We look for the strain along [11-20] under uniaxial stress at which ZnCd2HgS4 (P3m1) has a mean nearest-neighbour distance of 2.440 Å (to within 0.001 Å), using Stillinger-Weber in LAMMPS. Runs can be performed at -3, -2, -1 and 0 %, but not at any intermediate setting.

A first run at 0 % gives 2.450 Å. The value we have is too high, and stretching a crystal usually moves its atoms apart. This places the next run at -1 %, which returns 2.444 Å. Drawing a straight line through the latest two points puts the target near -1.7 %. At -2 %, the closest setting, the result is 2.438 Å. No available setting meets the tolerance. The neighbours -2 % and -1 % bracket the target of 2.440 Å, and -2 % comes closest at 2.438 Å. Linear interpolation puts the target near -1.7 %.